Searching crystals of space group C2/m that contain oxygen for a target band gap

Which of 15 crystals of space group C2/m that contain oxygen has a band gap of 0.854 eV, to within 0.200 eV? Calculations with PBE in Quantum ESPRESSO 7.5, one candidate at a time, answer this. The mean nearest-neighbour distance of each candidate is already known from earlier calculations and is listed below.

| candidate | mean nearest-neighbour distance (Å) |
|---|---|
| Ge3SnO8 | 1.915 |
| Sr2HfRuO6 | 2.122 |
| Hf2SiGeO8 | 1.884 |
| In3Ag5O4 | 2.142 |
| Cu7AgO4 | 1.877 |
| TlBiSeO | 2.671 |
| Mg4ZnO5 | 2.125 |
| Hf2TiWO8 | 2.019 |
| Sr2MgB2O6 | 1.672 |
| Sr6ZnRu2O12 | 2.118 |
| ZrTi3S2O6 | 2.042 |
| ZrHfO4 | 2.077 |
| MgZn2Hg2O5 | 2.149 |
| Li3Ti2SbO6 | 2.062 |
| NaLiCO3 | 1.592 |

Previous results for crystals of space group C2/m that contain oxygen point to a trend: a larger mean nearest-neighbour distance mostly comes with a smaller band gap. The search follows this trend. We start with Sr6ZnRu2O12, which gives 0.000 eV. Too low, then, so we look for a smaller mean nearest-neighbour distance and pick Hf2TiWO8 (2.019 Å). The result is 0.000 eV. Since the value is too low, a crystal with a smaller mean nearest-neighbour distance comes next. That is Hf2SiGeO8, at 1.884 Å, and it yields 1.585 eV. From a straight line through the last two results, the mean nearest-neighbour distance we want is about 1.946 Å. The nearest remaining candidate is Ge3SnO8 (1.915 Å), giving 0.847 eV. That makes this the crystal we were after, and the search is complete.